Among 11 crystals of four elements, we look for a volume per atom of 25.8 Å³ within 0.8 Å³, running MACE-MPA-0 calculations in MACE for one candidate at a time.

The following table gives the known mean atomic mass for each candidate.

```json
[
  {"candidate": "Ta2VWC2 (P3m1)", "mean atomic mass (u)": 103.5},
  {"candidate": "Pb6Te4SeS (Cmmm)", "mean atomic mass (u)": 155.4},
  {"candidate": "HfIrRu2O8 (C2/m)", "mean atomic mass (u)": 58.4},
  {"candidate": "Al2In3As3N2 (Cm)", "mean atomic mass (u)": 65.1},
  {"candidate": "Ga2In3As3P2 (R3m)", "mean atomic mass (u)": 77.1},
  {"candidate": "SrCu2P2O6 (I4/mcm)", "mean atomic mass (u)": 33.9},
  {"candidate": "Ni3RuSi3Ge (Pm)", "mean atomic mass (u)": 54.3},
  {"candidate": "TaBiP2O10 (Pm)", "mean atomic mass (u)": 43.7},
  {"candidate": "Ba2SrBiP (P4/mmm)", "mean atomic mass (u)": 120.4},
  {"candidate": "BaTi2SnO6 (Pmm2)", "mean atomic mass (u)": 44.8},
  {"candidate": "Ga6As3P2N (P31m)", "mean atomic mass (u)": 59.9}
]
```

For crystals of four elements, earlier results show that the volume per atom mostly rises with the mean atomic mass, with a higher mean atomic mass giving a larger volume per atom. This steers the search.

First we calculate Ba2SrBiP and obtain 40.4 Å³.

Too high. We therefore turn to Al2In3As3N2, whose mean atomic mass is lower at 65.1 u, and obtain 20.2 Å³.

By linear estimate from the last two results, the target lies near a mean atomic mass of 80.4 u. The closest remaining candidate, Ga2In3As3P2 at 77.1 u, gives 26.1 Å³.

The search ends with Ga2In3As3P2, which gives 26.1 Å³ and meets the target.